This search aimed to find the biaxial strain in the (0001) plane that brings the band gap of BaSrO2 (R-3m) to 2.546 eV, within 0.010 eV. All runs used PBE in VASP. Calculations could be set up at -4.5, -3, -1.5 and 0 % and at no other settings.

We started at -4.5 %, which gave 2.382 eV.

After the first run at the end of the range gave too low a value, the only settings left were on one side of it. We ran -1.5 % next. The result was 2.547 eV. It lay within the tolerance, and the search stopped there.